Chlorine-doped crystals and the search for a wanted substitution energy

This section searches 13 chlorine-doped crystals for a substitution energy of 3.527 eV, with a tolerance of 0.200 eV. We compute the substitution energy of one candidate after another with SevenNet-0+D3(BJ) in SevenNet 0.13.0. For each candidate, the distance to the site's neighbours is already known from previous calculations. The table collects these values.

| candidate | crystal structure | defect | mean distance to neighbours (Å) |
|---|---|---|---|
| ZrSe2 | CdI2 type | Cl-doped, +0.75% biaxial strain in the (0001) plane, cell of 27 atoms | 2.690 |
| Ba2LaRuO6 | R-3 | Cl-doped, cell of 30 atoms | 2.402 |
| Zn2SeS | P3m1 | Cl-doped, cell of 32 atoms | 2.547 |
| LiNbO2 | P6_3/mmc | Cl-doped, cell of 32 atoms | 2.321 |
| Al2O3 | R-3c | Cl-doped, cell of 40 atoms | 2.171 |
| ZrHf2Se4S2 | Cm | Cl-doped, cell of 27 atoms | 2.653 |
| Sr3PbO | Pm-3m | Cl-doped, cell of 35 atoms | 2.838 |
| ZrHf2Se3S3 | P3m1 | Cl-doped, cell of 36 atoms | 2.629 |
| Gd2O3 | Ia-3 | Cl-doped, cell of 40 atoms | 2.677 |
| MgZnO2 | P-6m2 | Cl-doped, cell of 32 atoms | 2.311 |
| Bi2TeSe | P3m1 | Cl-doped, cell of 36 atoms | 3.233 |
| La2O3 | P-3m1 | Cl-doped, cell of 30 atoms | 2.724 |
| HgO | Pnma | Cl-doped, cell of 32 atoms | 2.446 |

The choice of the next candidate follows a trend seen in earlier results for chlorine-doped crystals: a larger distance to the site's neighbours mostly comes with a lower substitution energy.

1. We take Cl-doped Bi2TeSe first and obtain a substitution energy of −0.904 eV.
2. This result is too low, so we turn to a crystal with a smaller distance to the site's neighbours: Cl-doped Gd2O3, whose distance to the site's neighbours is 2.677 Å. It gives 2.800 eV.
3. A linear estimate from the last two results places the target near a distance to the site's neighbours of 2.568 Å. We take Cl-doped Zn2SeS, the closest of those left at 2.547 Å, and obtain −0.178 eV.
4. The result for Cl-doped Zn2SeS moves away from the target, against the rule of thumb, so the distance to the site's neighbours is not all that counts. We continue the search. Since the result falls short of the target, the next candidate has a smaller distance to the site's neighbours. We take Cl-doped Al2O3 (2.171 Å) and find 5.730 eV.
5. Drawing a straight line through the two latest results, we expect the target at a distance to the site's neighbours of roughly 2.311 Å. Cl-doped MgZnO2, with 2.311 Å, lies nearest among the rest. It yields 3.630 eV.

This is the crystal the search looks for, and the search ends after five runs.